Here the search runs over 8 crystals of space group Immm that contain oxygen, seeking a volume per atom of 10.9 Å³ within 0.1 Å³. We compute one candidate at a time, with PBEsol in VASP. The candidates and their known mean atomic masses are as follows.

| candidate | mean atomic mass (u) |
|---|---|
| ZrSn3O8 | 48 |
| ZrGe3O8 | 36 |
| ZrSi3O8 | 25 |
| BaY2PdO5 | 56 |
| Mg3Mn4O7 | 29 |
| Zn2SnO3 | 50 |
| Sn3PbO8 | 58 |
| Lu2TaNbO8 | 63 |

The choice is guided by what earlier results show for crystals of space group Immm that contain oxygen, namely that a higher mean atomic mass mostly comes with a larger volume per atom. The first candidate is ZrSn3O8, with a volume per atom of 12.4 Å³. The result lies above the target. We therefore move to Mg3Mn4O7, with a lower mean atomic mass of 29 u, and obtain 10.0 Å³. Fitting a straight line to the last two results gives a mean atomic mass of about 36 u for the target. The best match left is ZrGe3O8, with 36 u, and it gives 10.3 Å³. It is worth recording where this search finishes. The bounds on the mean atomic mass are 36 u and 48 u, fixed by the results so far and by the guiding rule, and no untried crystal falls between them. The best we managed was 10.3 Å³, for ZrGe3O8, after three runs in total.